**Volume per atom of YInN2 (P4/mmm) against biaxial strain in the (001) plane, aiming for a target value**

We want the biaxial strain in the (001) plane that brings the volume per atom of YInN2 (P4/mmm) to 13.974 Å³, give or take 0.040 Å³. Calculations with r2SCAN, run in VASP 6.6.1, are used to find it. For reference, the available settings are -2, -1, 0, +1 and +2 %, and no others.

At 0 % the calculation returns 13.781 Å³. Because stretching a crystal usually gives it more volume, and the current value is too low, +2 % is the setting to try next. It gives 14.151 Å³.

A straight line through the last two runs reaches the target at about +1.0 %. The nearest setting available is +1 %, which gives 13.964 Å³. That is near enough to 13.974 Å³. Search finished after three runs.